Goal: find the biaxial strain in the (001) plane at which the mean nearest-neighbour distance of Na3ScCl6 (P2_1/c) reaches 2.547 Å, within 0.001 Å. Calculations with PET-OMAD-S in UPET 0.3.1 answer this. Calculations are available at -2.4, -1.6, -0.8 and 0 % and at no other settings.

Starting at 0 %: 2.567 Å.

Current result too high, and stretching a crystal usually moves its atoms apart, so the search moves to -0.8 %. Result: 2.561 Å.

The last two runs give a linear estimate of about -2.67 %. Nearest available: -2.4 %, with 2.547 Å.

Target reached within the tolerance after three runs, so no further runs are needed.